Here we search for a maximum gap near the Fermi level of 0.53 eV, within 0.03 eV, among 12 silicon-doped crystals that contain antimony. Candidates are calculated one at a time with r2SCAN in the unnamed code.

The following table shows the distance to the site's neighbours for all candidates, known from earlier calculations.

| candidate | crystal structure | defect | mean distance to neighbours (Å) |
|---|---|---|---|
| Al2Ga5Sb7 | Imm2 | Si-doped, cell of 28 atoms | 2.64 |
| AlGaIn2Sb3As | Cm | Si-doped, cell of 32 atoms | 2.57 |
| InCdSbTe | R3m | Si-doped, cell of 28 atoms | 2.58 |
| K2Al2Sb2O7 | P-3m1 | Si-doped, cell of 26 atoms | 1.65 |
| Al4SbAs2P | P-42m | Si-doped, cell of 64 atoms | 2.45 |
| Ga7Sb3As3P | P1 | Si-doped, cell of 28 atoms | 2.49 |
| Al4SbP3 | Cm | Si-doped, cell of 32 atoms | 2.41 |
| Ga7SbAs3P3 | Imm2 | Si-doped, cell of 28 atoms | 2.39 |
| Al3Ga2Sb5 | C2 | Si-doped, cell of 30 atoms | 2.64 |
| BSb | zinc blende | Si-doped, cell of 32 atoms | 2.52 |
| Ga4SbAsP2 | Amm2 | Si-doped, cell of 32 atoms | 2.42 |
| AlIn4Sb5 | Cm | Si-doped, cell of 30 atoms | 2.65 |

To choose the next candidate, we use a trend seen in earlier results for silicon-doped crystals that contain antimony: those with a larger distance to the site's neighbours mostly have a smaller maximum gap near the Fermi level. For Si-doped Al4SbP3, our first candidate, the calculation gives 0.79 eV. We need a lower result, which points to a larger distance to the site's neighbours. Si-doped InCdSbTe, with 2.58 Å, gives 0.55 eV. That is close enough to the target of 0.53 eV, so the search ends with this crystal after two runs.